# The pressure at which GaInO3 (P6_3/mmc) reaches a target lattice parameter a

We look for the pressure at which the lattice parameter a of GaInO3 (P6_3/mmc) reaches 3.2671 Å within 0.0020 Å, and answer this with PET-MAD-S 1.6+D3(BJ) calculations in UPET 0.3.1. The available settings are 0, 3, 6 and 9 GPa, and no others.

At 0 GPa, the first run yields 3.3124 Å. The value so far is too high. Since pressure usually shortens the lattice parameters, the next run moves to 6 GPa, which gives 3.2819 Å.

The last two runs, joined by a straight line, point to about 8.9 GPa. At 9 GPa, the nearest available setting, the result is 3.2681 Å. The result meets the target within the tolerance, and the search stops after three runs.